### Finding the biaxial strain in the (10-10) plane at which Si3Ge7 (R3m) reaches a target strain normal to the plane

The aim of this numerical experiment is to find the biaxial strain in the (10-10) plane at which the strain normal to the plane of Si3Ge7 (R3m) reaches 0.419 %, within 0.070 %, using PBE calculations in GPAW 26.7.0. Only the settings -1.6, -0.8, +0.8 and +1.6 % are admissible in the runs, which means that the search proceeds over these values alone.

A first calculation at +0.8 % gives a value of -0.357 %. As the current result is too low and a crystal that is stretched in a plane usually gets thinner across it, the search continues on the side this indicates, with -1.6 %. That run gives 0.773 %. A straight line through the last two runs reaches the target at about -0.85 %. The nearest available setting is -0.8 %, and there the calculation gives 0.376 %. The target of 0.419 % is thus met within the tolerance, which concludes the search.